The goal was to identify which of 11 crystals that contain magnesium has a Young's modulus of 216.36 GPa to within 8.00 GPa. For this purpose, the Young's modulus was calculated with PBEsol in VASP 6.6.1, one candidate after another. Earlier calculations provide the volume per atom for each candidate, and these values are collected in the following table.

| candidate | volume per atom (Å³) |
|---|---|
| LiMg2Ag3 (P-3m1) | 16.940 |
| Mg3AsP (Cmme) | 22.363 |
| Mg2SiGeAs4 (I-4) | 24.008 |
| MgGeO3 (R32) | 9.692 |
| MgZnNF (P-6m2) | 11.896 |
| MgScAu2 (Heusler) | 18.005 |
| MgZnO2 (R-3m) | 9.542 |
| MgGeSbAs (I2_12_12_1) | 27.687 |
| Mg6CdO7 (I4/mmm) | 10.055 |
| MgZnSe2 (R-3m) | 19.320 |
| Mg2ZnHgTe2S2 (Fmm2) | 26.899 |

The choice of candidates was guided by earlier results for crystals that contain magnesium, in which a larger volume per atom mostly goes together with a lower Young's modulus. The first candidate, MgZnSe2, gives a Young's modulus of 91.07 GPa. This is below the target, so we turned to a crystal with a smaller volume per atom, namely MgZnO2 (9.542 Å³), which gives 221.30 GPa. With agreement within the tolerance, this crystal is the one sought, found after two runs.